Finding one of the crystals that contain magnesium with the wanted minimum direct gap

We have been working through 12 crystals that contain magnesium to find one with a minimum direct gap of 3.214 eV, within 0.100 eV, by calculating the minimum direct gap of each candidate in turn with PBE in Quantum ESPRESSO 7.5. For each of the candidates, the volume per atom is available from previous calculations, as shown below.

```
candidate            volume per atom (Å³)
MgCu2SnS4 (I-4)                     21.19
MgMoPb2O6 (C2/m)                    12.97
MgZnSe2 (R3m)                       25.15
La2MgO4 (I4/mmm)                    13.79
Sr2Li2Mg2O5 (P-3m1)                 12.05
SrMgO4 (I422)                       11.88
Mg3ZnO4 (Pm-3m)                      9.77
Mg2SeS (R3m)                        24.95
MgSiSb2 (Pna2_1)                    31.01
Mg3ZnO4 (Cmmm)                       9.76
Mg2Zn3SeS4 (R3m)                    21.94
Mg3PbF8 (Cmmm)                      12.25
```

Among crystals that contain magnesium, a larger volume per atom has generally gone together with a smaller minimum direct gap in earlier results, so the search was steered accordingly.

The first candidate was SrMgO4, whose minimum direct gap came out as 2.687 eV. With the value below the target, we moved to Mg3ZnO4 (Cmmm), whose volume per atom of 9.76 Å³ is smaller, and found 3.233 eV. This is the crystal that was sought, so the search ended here after two runs.